**Searching crystals of two elements for a chosen volume per atom**

We searched 13 crystals of two elements for one with a volume per atom of 14.7 Å³, within 0.8 Å³, computing the volume per atom of each candidate in turn with AM05 in VASP.

The candidates and their known mean atomic mass are as follows.

| candidate | mean atomic mass (u) |
|---|---|
| InPd (CsCl type) | 110.6 |
| Cu3N (ReO3 type) | 51.2 |
| IrW (Pmma) | 188.0 |
| NiO (rock salt) | 37.3 |
| AlN (wurtzite) | 20.5 |
| ZnS (P6_3mc) | 48.7 |
| TiPd (P4/mmm) | 77.1 |
| BN (zinc blende) | 12.4 |
| BAs (CsCl type) | 42.9 |
| InBi (P4/nmm) | 161.9 |
| TiSi2 (Fddd) | 34.7 |
| BaSi (Cmcm) | 82.7 |
| CdS (wurtzite) | 72.2 |

The choice is guided by earlier results for crystals of two elements, in which a higher mean atomic mass mostly came with a larger volume per atom. The search began with InPd, with a result of 17.1 Å³. This is too high, so we turned to a crystal with a lower mean atomic mass: BaSi, whose mean atomic mass is 82.7 u, gives 30.7 Å³. With BaSi the value moved the wrong way, so the mean atomic mass is not the only factor at work, and we carried on with the remaining candidates. Since the result is too high, we chose AlN, whose mean atomic mass is lower at 20.5 u, and obtained 10.4 Å³. A straight line through the last two results puts the target at a mean atomic mass of about 33.7 u. Of the remaining candidates, TiSi2 (34.7 u) comes nearest, and it gives 13.7 Å³. Joining the last two results by a straight line suggests a mean atomic mass of roughly 39.0 u. The closest remaining candidate is NiO, at 37.3 u, which yields 8.6 Å³. The outcome for NiO runs against the rule of thumb, showing that the mean atomic mass does not account for everything. The search continued. Since the result is too low, we chose TiPd, whose mean atomic mass is higher at 77.1 u, and obtained 14.9 Å³. This is within the tolerance, so the crystal sought has been found after six runs.